This section searches for the pressure that brings the lattice parameter a of Zr2Ti3N5 (C2/m) to 10.3036 Å, to within 0.0030 Å, using r2SCAN calculations in VASP. The choice is limited to 0, 1.5, 3 and 4.5 GPa, since these are the only settings at which runs can be made.

The search starts at 0 GPa, with a result of 10.3215 Å.
It is known that pressure usually shortens the lattice parameters. As the value obtained so far is too high, the search moves to 1.5 GPa, and the result there is 10.3023 Å.
The result lies within the tolerance, and the search stops here.